The volume per atom of ZrHfSn2S8 (P3m1) is to be brought to 22.55 Å³, within 0.04 Å³, by choosing the biaxial strain in the (0001) plane. The calculations use VASP with PBE+D3(BJ). Calculations can be done at -0.8, 0, +0.8 and +1.6 % and at no other setting.

Starting at 0 %, the result is 22.30 Å³. It is known that stretching a crystal usually gives it more volume. With the current value too low, the search continues at +1.6 %, which yields 22.81 Å³.

A straight line through the last two runs reaches the target at about +0.78 %. The nearest setting available is +0.8 %, which gives 22.55 Å³. With this value the target of 22.55 Å³ is met, and no further run is needed.